The task is to bring the in-plane stress of Fe7Co6Ni (P2/m) to 1.6 GPa, within 0.3 GPa, by changing the biaxial strain in the (001) plane. Each run is a PBE calculation in the unnamed code. The choice is limited to -1, -0.5, +0.5 and +1 %. A run at a setting in between is not possible.

Our first calculation is at -1 %. It yields -2.5 GPa. So far the result is too low. Because more stretching needs more tensile stress, the next setting is +0.5 %. It gives 1.4 GPa. This meets the target. The search is over after two runs.